## Target work function in films with (11-20) faces that contain selenium

The target is a work function of 4.410 eV, within 0.030 eV. The candidates are 12 films with (11-20) faces that contain selenium. They are calculated one after the other with PBEsol in VASP.

For each candidate, the mean nearest-neighbour distance is known from earlier calculations. The table shows these values.

\begin{tabular}{lrrr}
\hline
candidate & crystal structure & film & mean nearest-neighbour distance (Å) \\
\hline
NiCuTeSe(11-20) & R3m & 5.5 Å & 2.4108 \\
Ni2SeS(11-20) & P-6m2 & 3.5 Å & 2.2246 \\
CrAgTeSe(11-20) & R3m & 8.6 Å & 2.4654 \\
NaNbSe2(11-20) & P6\_3/mmc & 5.3 Å & 2.6089 \\
CrCdSe2(11-20) & R3m & 8.3 Å & 2.4938 \\
In3TeSeS(11-20) & P3m1 & 6.2 Å & 2.7200 \\
NiTeSe(11-20) & P3m1 & 9.3 Å & 2.3638 \\
Cd2SnTeSe2(11-20) & P-3m1 & 8.3 Å & 2.7054 \\
CrSe(11-20) & NiAs type & 5.5 Å & 2.4777 \\
Pb5TeSe4(11-20) & R-3m & 6.5 Å & 2.8951 \\
Pb5SeS4(11-20) & R-3m & 6.3 Å & 2.7459 \\
ZnCuSe2(11-20) & R3m & 3.9 Å & 2.3028 \\
\hline
\end{tabular}

For films with (11-20) faces that contain selenium, mean nearest-neighbour distance and work function mostly move in opposite directions in earlier results. A larger mean nearest-neighbour distance thus points to a smaller work function. This rule is limited to films with (11-20) faces that contain selenium. For the first candidate, In3TeSeS(11-20), the work function is 4.366 eV. This is too low. The next candidate should have a smaller mean nearest-neighbour distance. NaNbSe2(11-20), at 2.6089 Å, gives 4.109 eV. NaNbSe2(11-20) does not follow the rule of thumb. Its result lies further from the target. The mean nearest-neighbour distance is clearly not the only factor, and the search goes on. Since the result is too low, the next choice is CrSe(11-20), with a smaller mean nearest-neighbour distance of 2.4777 Å. The calculation gives 4.399 eV. This crystal is the one we were looking for. The search ends after three runs.